Which of 9 crystals of space group C2/m that contain nitrogen has a density of 6.88 g/cm³, give or take 0.10 g/cm³? To answer this, we calculate the density of one candidate after another, using PBE in Quantum ESPRESSO.

Below you find the mean atomic mass of each candidate, taken as known before the search starts.

```
candidate  mean atomic mass (u)
YSc2InN4                  43.71
Nb4CN3                    53.21
Li6Br3N                   29.54
Ti5C2N3                   30.54
Zr4HfN5                   61.34
Zr2TiNbN4                 47.41
Nb4SiCN2                  54.97
Y2ScInN4                  49.20
Zr2Hf5N7                  83.78
```

Since earlier results for crystals of space group C2/m that contain nitrogen show that those with a higher mean atomic mass mostly have a higher density, we let the mean atomic mass guide our choice. Our first choice is YSc2InN4. Its density is 5.72 g/cm³. Because the value is below the target, we look for a higher mean atomic mass and take Y2ScInN4 (49.20 u). Its result is 6.06 g/cm³. From the last two results, a linear estimate gives a mean atomic mass of roughly 62.44 u. Among the candidates left, Zr4HfN5 is nearest with 61.34 u. The result is 8.45 g/cm³. A straight line through the last two results puts the target at a mean atomic mass of about 53.37 u. Of the candidates left, Nb4CN3 is closest, at 53.21 u. It gives 8.16 g/cm³. After four runs, the search ends without a match. Judging by the results so far and the rule that guided the search, the crystal we want should have a mean atomic mass between 49.20 u and 53.21 u, yet none of the untried candidates falls in that range. The closest result was that of Y2ScInN4, at 6.06 g/cm³.